## Finding the biaxial strain in the (001) plane that gives KBaZrNbO6 (F-43m) a chosen minimum direct gap

For KBaZrNbO6 (F-43m), we look for the biaxial strain in the (001) plane that gives a minimum direct gap of 2.230 eV, to within 0.008 eV. Each run is a PBEsol calculation in VASP. We can carry out runs at -0.8, 0, +0.8 and +1.6 % and at no other settings.

The first run, at 0 %, gives 2.290 eV. We are above the target, and one run cannot show the way. A second run, at +1.6 %, gives 2.207 eV. A linear estimate from the last two runs puts the target near +1.16 %. The nearest setting we can use is +0.8 %, and it gives 2.248 eV. Between +0.8 % and +1.6 % the result passes 2.230 eV, but there is no setting in between to try, and neither end lies close enough. We report +0.8 % as the closest, with 2.248 eV. A linear estimate places the target near +1.15 %.

Here are all the runs from this section, arranged in the order in which they were performed.

| strain (%) | minimum direct gap (eV) |
|---|---|
| 0 | 2.290 |
| 1.6 | 2.207 |
| 0.8 | 2.248 |